# Searching crystals that contain scandium for a target band gap

Among 12 crystals that contain scandium, which one comes to a band gap of 2.5 eV, within 0.1 eV? To find out, PBEsol calculations are run in VASP, one crystal at a time. The mean nearest-neighbour distance of each candidate is known from earlier calculations:

| candidate | mean nearest-neighbour distance (Å) |
|---|---|
| Sc2AlGaP4 (P3m1) | 2.41 |
| LuScSi2O7 (C2) | 1.73 |
| MgScAu2 (Heusler) | 2.86 |
| Sc2V2NiCu (P4/mmm) | 2.65 |
| Sc6GaN7 (Immm) | 2.21 |
| ScAuGe (P6_3mc) | 2.66 |
| Sc2AlInO6 (P-6m2) | 2.00 |
| Rb2ScInSe4 (I-42m) | 2.80 |
| YSc2AlN4 (Pmm2) | 2.20 |
| Y6ScInN8 (R-3m) | 2.38 |
| Sc6AlB2Sb (P4/mmm) | 2.48 |
| ScTaO4 (Cmc2_1) | 1.96 |

For crystals that contain scandium, earlier results suggest that mean nearest-neighbour distance and band gap move in opposite directions: a larger mean nearest-neighbour distance usually means a smaller band gap. This is how the candidates are chosen.

The first candidate is ScTaO4, with a band gap of 3.4 eV. Above the target. Next is YSc2AlN4, with a mean nearest-neighbour distance of 2.20 Å, which is larger. The calculation gives 0.2 eV. A straight line through the last two results puts the target at a mean nearest-neighbour distance of about 2.03 Å. Of the crystals left, Sc2AlInO6 comes nearest, at 2.00 Å, and gives 2.5 eV. This crystal is the one that was looked for, so the search stops here.